### Finding a target density among crystals of space group I4/mmm

PBEsol calculations in Quantum ESPRESSO 7.5 are used to find, among 10 crystals of space group I4/mmm, one with a density of 7.447 g/cm³. A result within 0.200 g/cm³ counts as a match. Candidates are calculated one by one. The mean atomic mass of each candidate is already known and listed below.

```
candidate	mean atomic mass (u)
Ti3Ru4	78
Hf2W3N5	98
Zr4GeO10	40
Sr2IrO4	62
Cd4PtRh	125
Al2SeO2	33
YC2	38
Al3InN4	31
BaCdSb2	123
Sn4PbSe5	108
```

For crystals of space group I4/mmm, the mean atomic mass and the density mostly rise together. Earlier results show this. The choice of the next candidate follows it. Starting with Al2SeO2 gives 4.460 g/cm³. This is too low. A crystal with a higher mean atomic mass is next: Sr2IrO4, with 62 u. It gives 7.522 g/cm³. That is close enough to 7.447 g/cm³. This crystal is the one looked for.